Which of the films with (11-20) faces that contain selenium has the wanted minimum direct gap?

Consider 10 films with (11-20) faces that contain selenium. Using PBEsol in VASP, we calculate the minimum direct gap candidate by candidate until one reaches 2.0 eV within 0.1 eV. The table below lists, for each candidate, the mean nearest-neighbour distance obtained in earlier calculations.

| candidate | crystal structure | film | mean nearest-neighbour distance (Å) |
|---|---|---|---|
| SnPbSeS(11-20) | P3m1 | 6.2 Å | 2.621 |
| MgSe(11-20) | wurtzite | 10.5 Å | 2.527 |
| MgHgTeSe(11-20) | P3m1 | 6.7 Å | 2.610 |
| ScInSeS(11-20) | – | 7 Å, Se at the surface | 2.589 |
| ZnCd2Te2Se(11-20) | P3m1 | 6.6 Å | 2.600 |
| Hg5Se4S(11-20) | R3m | 6.5 Å | 2.576 |
| MgCd3Se3S(11-20) | R3m | 4.2 Å | 2.503 |
| MgCdSe2(11-20) | P3m1 | 8.5 Å | 2.548 |
| La2SeO2(11-20) | P-3m1 | 4.0 Å | 2.362 |
| Cd2TeSe(11-20) | P3m1 | 8.9 Å | 2.642 |

Earlier results for films with (11-20) faces that contain selenium show that mean nearest-neighbour distance and minimum direct gap mostly move in opposite directions, so that a larger mean nearest-neighbour distance tends to go with a smaller value of minimum direct gap. We use this to guide the choice among the candidates. For Hg5Se4S(11-20), our first candidate, the result is 0.7 eV. The value lies below the target, so the next candidate should have a smaller mean nearest-neighbour distance. We take La2SeO2(11-20), with 2.362 Å, and obtain 2.7 eV. The value lies above the target, so the next candidate should have a larger mean nearest-neighbour distance. We take MgCd3Se3S(11-20), with 2.503 Å, and obtain 2.2 eV. Joining the last two results by a straight line, we expect the target near a mean nearest-neighbour distance of 2.559 Å. The closest remaining candidate is MgCdSe2(11-20), at 2.548 Å, which yields 2.0 eV. With this result the search ends, since the crystal matches the target of 2.0 eV.